Locating a target maximum zone-centre phonon frequency without LO shift within crystals that contain thallium

The search concerns which of 10 crystals that contain thallium has a maximum zone-centre phonon frequency without LO shift of 354 cm⁻¹ to within 20 cm⁻¹. Candidates are evaluated one by one using PBE in Quantum ESPRESSO 7.5.

For each candidate, the mean nearest-neighbour distance obtained in earlier calculations is summarised in the table below.

```
candidate  structure  mean nearest-neighbour distance (Å)
TaTl3Se4       I-43m                                 2.74
KTlI2         P4/mmm                                 3.73
AlTlH4        I4/mcm                                 1.91
KTlCl2         P-3m1                                 3.21
VTl3Se4        I-43m                                 2.65
KTlBr2         P-3m1                                 3.36
LiTl2FeF6      P-3m1                                 2.19
NaTl2         P6/mmm                                 3.28
Tl3SbTe3         R3m                                 3.07
NbTl3Se4       I-43m                                 2.74
```

Candidates are selected on the basis that, for crystals that contain thallium, earlier results mostly link a larger mean nearest-neighbour distance with a lower maximum zone-centre phonon frequency without LO shift. For AlTlH4, chosen as the starting candidate, the maximum zone-centre phonon frequency without LO shift is found to be 1805 cm⁻¹. As the result is too high, KTlBr2 is calculated next, its mean nearest-neighbour distance of 3.36 Å being larger. It yields 118 cm⁻¹. The target is estimated at a mean nearest-neighbour distance of about 3.16 Å by a straight line through the last two points, and KTlCl2, with 3.21 Å, is the closest remaining choice. It gives 150 cm⁻¹. A linear estimate from the last two results puts the target near a mean nearest-neighbour distance of 2.25 Å. The nearest remaining candidate, LiTl2FeF6, with 2.19 Å, yields 542 cm⁻¹. Taking a straight line through the preceding two results, a mean nearest-neighbour distance near 2.68 Å is predicted. Among the remaining crystals, VTl3Se4 (2.65 Å) is nearest and yields 361 cm⁻¹. This result is within the tolerance, so this crystal was identified as the one sought.